### Looking through crystals of space group F-43m that contain oxygen for a set value of maximum zone-centre phonon frequency without LO shift

Our target is a maximum zone-centre phonon frequency without LO shift of 840.75 cm⁻¹, within 20.00 cm⁻¹, among 12 crystals of space group F-43m that contain oxygen. The maximum zone-centre phonon frequency without LO shift is calculated one crystal at a time with MACE-MPA-0 in MACE.

The table lists the volume per atom of each candidate, as known from earlier calculations.

| candidate | volume per atom (Å³) |
|---|---|
| BaSrZrPbO6 | 15.55 |
| BaCaYTaO6 | 15.09 |
| WSiO4 | 23.59 |
| KSrNbPO6 | 11.41 |
| SiGeO4 | 19.18 |
| GeCO4 | 15.28 |
| KLaZrHfO6 | 14.27 |
| MgTi4CdO8 | 11.70 |
| KLaSnBiO6 | 15.06 |
| BaCaLuAsO6 | 13.14 |
| SrNbCrPbO6 | 13.08 |
| MgAl4PbO8 | 11.02 |

Earlier results for crystals of space group F-43m that contain oxygen show that those with a larger volume per atom mostly have a higher maximum zone-centre phonon frequency without LO shift. We use this to guide the choice. We begin with BaCaLuAsO6, which gives 748.00 cm⁻¹. The value is too low. Going to a larger volume per atom, the next candidate is BaCaYTaO6 at 15.09 Å³, giving 824.41 cm⁻¹. This is the crystal we were looking for, found after two runs.